## Search over pressure for a target mean nearest-neighbour distance in Ru3Mo2 (P3m1)

The question is at which pressure the mean nearest-neighbour distance of Ru3Mo2 (P3m1) reaches 2.6728 Å, within 0.0010 Å. Calculations with r2SCAN in VASP 6.6.1 answer it. Runs are available only at 0, 4, 8 and 12 GPa.

The first run, at 12 GPa, gives 2.6544 Å. The last result was too low. The next setting was chosen on the side indicated by a known effect. That effect is that pressure usually brings the atoms closer together. With 4 GPa, the value is 2.6727 Å. No further runs are needed. The tolerance is met.